# A search by band gap among crystals that contain gallium

The task: among 10 crystals that contain gallium, find a crystal with a band gap of 1.840 eV, within 0.070 eV. Quantum ESPRESSO 7.5 with WC calculates one candidate after another.

Earlier calculations provide the following values of the mean nearest-neighbour distance for the candidates.

| candidate | mean nearest-neighbour distance (Å) |
|---|---|
| GaAlP2 (P4/mmm) | 2.5340 |
| GaN (zinc blende) | 1.9509 |
| GaAl3N4 (P-43m) | 1.9047 |
| GaN (wurtzite) | 1.9493 |
| GaInCu2O4 (P2/m) | 1.8910 |
| Ga3InSb4 (P-43m) | 2.6794 |
| GaAlP2 (P-4m2) | 2.3621 |
| AlGa2SbAs2 (P3m1) | 2.4861 |
| YGaCO (P6_3mc) | 2.0564 |
| GaAlN2 (P4/mmm) | 2.0746 |

Among crystals that contain gallium, a larger mean nearest-neighbour distance mostly goes with a smaller band gap, as earlier results show. The search uses this to choose its candidates. The search starts with GaAl3N4, whose band gap comes out as 3.310 eV. The result lies above the target. We therefore turn to GaAlP2 (P-4m2), whose mean nearest-neighbour distance of 2.3621 Å is larger, and obtain 1.445 eV. Since the value is too low, we choose GaAlN2, with a smaller mean nearest-neighbour distance of 2.0746 Å. The calculation gives 0.922 eV. With GaAlN2, the result departs from the target despite the rule of thumb, so the mean nearest-neighbour distance alone does not settle it. A smaller mean nearest-neighbour distance should raise the value, so we try GaN (wurtzite) (1.9493 Å) and find 1.808 eV. This value meets the target of 1.840 eV, so the search has found its crystal.